Search for the strain along [0001] under uniaxial stress that gives Hf2CN (R-3m) the wanted volume per atom

Calculations with CHGNet 0.3.0 (the chgnet package) were used to establish which strain along [0001] under uniaxial stress brings the volume per atom of Hf2CN (R-3m) to 12.22 Å³, with a tolerance of 0.01 Å³. Runs are restricted to 0, +1, +2 and +3 %.

The search begins at +1 %, where the result is 12.15 Å³. The value obtained so far is too low. Since stretching a crystal usually gives it more volume, the next run uses +2 %, which gives 12.18 Å³. Next, +3 % is chosen as the available setting nearest to +3.3 %, where a straight line through the last two results meets the target. It gives 12.21 Å³. Since this is within the tolerance, no further runs are needed, and the search is complete after three runs.

In the table that follows, each run mentioned above appears in the order in which it was performed.

```
strain (%),volume per atom (Å³)
1,12.15
2,12.18
3,12.21
```